Using SevenNet 0.13.0 with SevenNet-0, we search for the share of Pb replaced by V at which the lattice parameter a of PbSe2 (I4/mcm) comes to 6.44 Å within 0.01 Å. We can run calculations at 0, 6.25, 12.5 and 25 %, and at no other settings.

We start at 6.25 %, which gives 6.41 Å. That falls short of the target, but with one point we cannot say which way to move. A run at 0 % gives 6.44 Å. That is within the tolerance, so the search stops here.